Screening crystals of space group Pm for a specified density

The question is which of 16 crystals of space group Pm reaches a density of 4.094 g/cm³ to within 0.200 g/cm³. Candidates are calculated one after another with r2SCAN in VASP 6.6.1.

Below is the known mean atomic mass of every candidate.

```
candidate      mean atomic mass (u)
Zn2Cd2Se3S                       78
Al2GaIn3As6                      76
Hf2VNiSi4                        72
Sc3GaN4                          33
MgZn5TeSe3S2                     65
Cu5PdSn2                         83
PtIrSiGe                        122
FeCoNi2B4                        34
HfSi3Ge2N8                       37
Cd2Pb6Se5S3                     122
Nb2WCN2                          68
AlGa2As2P                        58
Mg2ZnCdTeSO2                     52
Si5Ge5SnC                        53
B12Bi2SbAs3P6                    45
HfTi2SiO8                        36
```

Earlier work on crystals of space group Pm shows that a higher mean atomic mass is mostly found together with a higher density, and this is used to direct the search.

1. First to be calculated is AlGa2As2P, with 4.380 g/cm³.
2. This is too high, so a crystal with a lower mean atomic mass is taken next: Si5Ge5SnC, with 53 u. It gives 4.332 g/cm³.
3. The result exceeds the target. The next candidate therefore has a lower mean atomic mass: Mg2ZnCdTeSO2 (52 u), which gives 4.590 g/cm³.
4. Deviation from the rule for Mg2ZnCdTeSO2: result further from target. The mean atomic mass is not all that counts. Search continued. Since the value lies above the target, HfSi3Ge2N8 is chosen for its lower mean atomic mass of 37 u. Its result is 5.154 g/cm³.
5. For HfSi3Ge2N8 the value moved in the wrong direction. The mean atomic mass is thus not the only factor, and further candidates are calculated. Since the value lies above the target, Sc3GaN4 is chosen for its lower mean atomic mass of 33 u. Its result is 4.185 g/cm³.

This crystal meets the target of 4.094 g/cm³, which concludes the search after five runs.